We want to find the pressure at which AlBAsN (R3m) has a lattice parameter c of 16.19 Å, within 0.01 Å. To find it, we use calculations with PBEsol, carried out in GPAW. Calculations are available only at the following settings: 0, 2, 4 and 6 GPa.

The first run, at 0 GPa, gives 16.26 Å. The value so far is too high. Since pressure usually shortens the lattice parameters, the next setting should lie on the side this indicates, so we try 2 GPa. It gives 16.19 Å. The result lies within the tolerance, so no further runs are needed.